# Finding the biaxial strain in the (0001) plane at which Sc4InN5 (R-3m) reaches a target in-plane stress

The biaxial strain in the (0001) plane is sought at which the in-plane stress of Sc4InN5 (R-3m) reaches -16.0 GPa, within 1.0 GPa. This is answered by calculations with PET-MAD-S 1.6 in UPET. Only the settings -3, -1.5, +1.5 and +3 % are available for runs.

The search is started at +3 %. The result is 12.3 GPa. +1.5 % is chosen next. The reason is that the current value is too high and more stretching needs more tensile stress. The run at +1.5 % gives 6.6 GPa. A straight line through the last two runs reaches the target at about -4.4 %. The nearest available setting is -3 %. It gives -15.9 GPa. This is within the tolerance, and the search ends.